The question for CsGeI2Br (Pmmm) is at which strain along [100] under uniaxial stress its volume per atom reaches 41.01 Å³, within 0.05 Å³. We answer it with PBE calculations in SIESTA. We cannot choose the setting freely, because runs are possible only at -2, -1, 0, +1 and +2 %.

Our first run is at +2 %. It gives 41.10 Å³. As stretching a crystal usually gives it more volume, and the present value is too high, the search moves towards 0 %. With this setting we obtain 40.57 Å³.

Since the results at 0 % and +2 % bracket the target, we choose +1 %, which lies between them, and obtain 40.84 Å³. The search therefore ends without a setting that reaches the target within the tolerance. The results for +1 % and +2 %, which sit next to each other in the range, bracket the target of 41.01 Å³, but both lie outside the tolerance. The best we can report is +2 %, with 41.10 Å³, and a linear interpolation places the target at roughly +1.7 %.

The table below lists every run described above, in the order in which it was made.

| strain (%) | volume per atom (Å³) |
|---|---|
| 2 | 41.10 |
| 0 | 40.57 |
| 1 | 40.84 |